Here the task is to find, among 10 crystals of space group Pmn2_1, a crystal with a minimum direct gap of 0.69 eV, within 0.10 eV. The minimum direct gap is calculated in Quantum ESPRESSO with PBEsol, candidate by candidate. Relaxation of the crystal structures had been done with PBE before the present calculations. The candidates and their known mean atomic masses are as follows.

| candidate | mean atomic mass (u) |
|---|---|
| MgZnO2 | 30 |
| ZrTiO4 | 34 |
| GaInP2 | 62 |
| FeTeSe | 87 |
| TiWO5 | 45 |
| HfWO5 | 63 |
| CaMgF4 | 23 |
| HfNF | 70 |
| CdSO4 | 35 |
| GeSnO4 | 43 |

Earlier results for crystals of space group Pmn2_1 show that those with a higher mean atomic mass mostly have a smaller minimum direct gap. This relation guides the choice among the candidates.

First, TiWO5 is calculated. Its minimum direct gap comes out as 1.59 eV. The value exceeds the target, so the search moves to a higher mean atomic mass, taking GaInP2 (62 u). Its result is 0.71 eV. This crystal is therefore the one sought, and the search ends.